## Screening crystals of space group R32 that contain oxygen for a desired volume per atom

Among 13 crystals of space group R32 that contain oxygen, a crystal is sought whose volume per atom is 17.125 Å³, within 0.200 Å³. Each candidate is calculated in turn with MACE-MPA-0, using MACE 0.3.16. For all candidates the mean atomic mass is known in advance, as listed here.

| candidate | mean atomic mass (u) |
|---|---|
| LaLuGa2O6 | 54.9 |
| BaHfBi2O6 | 83.0 |
| LaLuIn2O6 | 64.0 |
| ScAl2BiO6 | 40.4 |
| LaY3O6 | 50.2 |
| BaAl2SnO6 | 40.6 |
| MgHfAl2O6 | 35.3 |
| LaLuAl2O6 | 46.4 |
| AlGaB2O6 | 21.4 |
| GdYAl2O6 | 39.6 |
| YSc2TiO6 | 32.3 |
| InFeO3 | 43.7 |
| SrY2TiO6 | 40.9 |

The choice is guided by earlier results for crystals of space group R32 that contain oxygen: in these, a higher mean atomic mass mostly accompanies a larger volume per atom. Starting with SrY2TiO6, the result is 15.393 Å³. This is too low, so a crystal with a higher mean atomic mass is taken next: LaY3O6, whose mean atomic mass is 50.2 u. It gives 15.610 Å³. The result falls short of the target, so the search turns to a higher mean atomic mass. With LaLuIn2O6, whose mean atomic mass is 64.0 u, the value is 13.866 Å³. With LaLuIn2O6, the value moved the wrong way, despite the guide. The mean atomic mass does not account for everything, and further candidates are calculated. Since the result is too low, BaHfBi2O6 is chosen next for its higher mean atomic mass of 83.0 u. The result is 17.176 Å³. This lies within the tolerance of the target, and the crystal is the one looked for. The search ends after four runs.